At which pressure does the density of FeO (rock salt) reach 7.09 g/cm³, within 0.09 g/cm³? PBEsol calculations in the unnamed code are used to find out. The accessible settings are limited to -2, -1, 0, 1.8, 4.2, 9, 18, 30, 45 and 60 GPa.

A first calculation at -1 GPa returns 6.20 g/cm³. The value so far is too low. Since pressure raises the density, the next run uses 1.8 GPa, which gives 6.29 g/cm³. The last two runs, joined by a straight line, point to about 26.7 GPa. At 30 GPa, the nearest setting available, the result is 7.11 g/cm³. That matches the target of 7.09 g/cm³ within the tolerance, and the search stops here.